Our task is to find, among 14 films with (100) faces that contain selenium, a crystal whose electron affinity equals 3.31 eV within 0.05 eV. Calculations with PBE in VASP are carried out for one candidate at a time.

We begin from the values of band gap found in earlier calculations, which are given for each candidate in the table.

\begin{tabular}{lrrr}
\hline
candidate & crystal structure & film & band gap (eV) \\
\hline
InCuSe2(100) & Pmn2\_1 & 8.3 Å & 0.4 \\
MgHg2Te2Se(100) & I-4m2 & 4.6 Å & 1.2 \\
In2SeS2(100) & C2 & 14.8 Å & 0.5 \\
Ga2SeS2(100) & Imm2 & 5.6 Å & 1.7 \\
ZnAg2SiSe4(100) & I-4 & 12.0 Å & 1.2 \\
Zn5TeSe4(100) & I-4m2 & 6.2 Å & 1.5 \\
Zn5TeSeS3(100) & Imm2 & 6.0 Å & 1.4 \\
Bi2Se3(100) & Pnma & 17.5 Å & 1.0 \\
In2SeS(100) & Pmn2\_1 & 8.2 Å & 1.3 \\
Ge4Se5S3(100) & C2 & 10.2 Å & 1.3 \\
HgCdSe2(100) & Pmn2\_1 & 11.0 Å & 0.9 \\
Li3PSe4(100) & I-42m & 6.0 Å & 1.9 \\
Pb3TeSe2(100) & Immm & 6.4 Å & 1.2 \\
Cd2SeS(100) & Pmn2\_1 & 6.4 Å & 1.6 \\
\hline
\end{tabular}

The choice is guided by a tendency seen in earlier results for films with (100) faces that contain selenium: a larger band gap mostly goes with a smaller electron affinity.

1. The first candidate is Bi2Se3(100). Its electron affinity comes out as 4.39 eV.
2. Too high a value calls for a larger band gap. The next candidate is Li3PSe4(100), at 1.9 eV, and it yields 3.31 eV.

The value is within the tolerance of the target, and this crystal is the one sought.